This section searches 12 films with (110) faces for one with an electron affinity of 2.205 eV within 0.100 eV. Each candidate's electron affinity is calculated in turn with PBE, using GPAW 26.7.0 with local orbitals.

The band gap of each candidate is known from earlier calculations and is listed below.

```
candidate     crystal structure                     film  band gap (eV)
CuSe2(110)                 Pa-3                    4.4 Å           0.30
SiC(110)            zinc blende          7.8 Å, H-capped           2.12
TlBi(110)           zinc blende                    5.0 Å           0.47
MgSnAs2(110)              I-42d                    6.5 Å           0.48
AgIO4(110)                I-42m                   11.1 Å           0.55
GaSb(110)           zinc blende                    6.6 Å           0.17
AlCuS2(110)               I-42d                    9.4 Å           1.50
GeSe2(110)                I-42d                   10.7 Å           1.36
BaCl2(110)                    –  10 Å, Ba at the surface           4.76
CuInS2(110)               I-42d                    9.9 Å           0.59
GePb(110)           zinc blende                    4.5 Å           0.38
HgSe(110)           zinc blende                   15.5 Å           0.15
```

The choice is guided by earlier results for films with (110) faces, in which a larger band gap usually accompanies a smaller electron affinity. Starting with GeSe2(110) gives an electron affinity of 4.372 eV. Since the result is above the target, BaCl2(110) is chosen next for its larger band gap of 4.76 eV. Its result is 1.450 eV. Since the result is below the target, SiC(110) is chosen next for its smaller band gap of 2.12 eV. Its result is 2.914 eV. The search ends without a match. Judging by the results so far and the rule used to guide the search, the sought crystal should have a band gap between 2.12 eV and 4.76 eV, yet none of the untried candidates falls within that range. The closest result was that of SiC(110), at 2.914 eV.